**Search among crystals of four elements for a chosen volume per atom**

Which of 10 crystals of four elements has a volume per atom of 12.630 Å³, within 0.600 Å³? The volume per atom is calculated for one candidate at a time with PBEsol in VASP. The table below gives the known mean atomic mass of every candidate.

```
candidate,structure,mean atomic mass (u)
HfTi2NbO8,P2,41.26
Ca2TaRuO6,P4/mmm,45.82
Zn12Te10SeS,P1,90.48
SnPbTeSe,R3m,133.12
CrInCoCu,P4mm,72.32
ScFeSb2O6,R3m,44.03
GaB2AsN2,P3m1,32.38
Lu2TaNbO8,C2,62.65
Mg2ZnHgS4,Cm,55.35
Ca2Mg4Te3S3,C2/m,54.70
```

Among crystals of four elements, those with a higher mean atomic mass mostly have a larger volume per atom. The search uses this as a guide.

The search starts with Mg2ZnHgS4. The result is 22.357 Å³. The result is above the target. The next candidate should have a lower mean atomic mass. GaB2AsN2, at 32.38 u, gives 10.334 Å³. The last two points, joined by a straight line, reach the target near a mean atomic mass of 36.77 u. HfTi2NbO8 is the nearest candidate left (41.26 u). It gives 12.381 Å³. The search ends with this crystal, after three runs. Its result is within the tolerance.